Among 14 crystals that contain oxygen, a crystal with an effective electron mass of 0.37 mₑ within 0.03 mₑ is sought. The effective electron mass is calculated for one candidate at a time, with PBE in SIESTA. The geometries used here were obtained from an earlier relaxation with PBEsol. Listed below is the minimum direct gap of every candidate, as known from earlier calculations.

| candidate | minimum direct gap (eV) |
|---|---|
| LaYAl2O6 (I-42m) | 3.687 |
| HfSnO4 (Cmmm) | 2.179 |
| Ca3BiPO8 (R3m) | 1.473 |
| HfCdB2O6 (R-3) | 4.620 |
| MgZn5O6 (P3m1) | 1.230 |
| SiCO4 (C222_1) | 6.488 |
| SiSn3O8 (C2/m) | 1.214 |
| TaNbAl2O8 (Cm) | 3.841 |
| Zr2SnPbO6 (R3m) | 2.634 |
| AlInO3 (R32) | 2.805 |
| Sr2TiSnO6 (Pmm2) | 2.807 |
| LiAlO2 (P4_12_12) | 4.727 |
| Zr2HfO6 (I4/mmm) | 3.622 |
| PbZrO3 (Pnma) | 2.663 |

The choice is guided by earlier results for crystals that contain oxygen, in which a larger minimum direct gap mostly came with a larger effective electron mass.

For LiAlO2, the first candidate, an effective electron mass of 0.47 mₑ is obtained. A smaller minimum direct gap is sought because the last value is too high. The candidate HfCdB2O6 (4.620 eV) is taken and gives 0.57 mₑ. The result for HfCdB2O6 moved away from the target, against the rule of thumb, so the minimum direct gap is not all that counts. The search is continued. As the last value lies above the target, LaYAl2O6, with a smaller minimum direct gap of 3.687 eV, follows. It yields 0.64 mₑ. The value obtained for LaYAl2O6 moved in the wrong direction, so the minimum direct gap alone does not decide the outcome. Further candidates are calculated. With the result too high, Zr2SnPbO6 is calculated next, as its minimum direct gap of 2.634 eV is smaller. The value obtained is 0.39 mₑ. This is the crystal that was looked for. The search is concluded after four runs.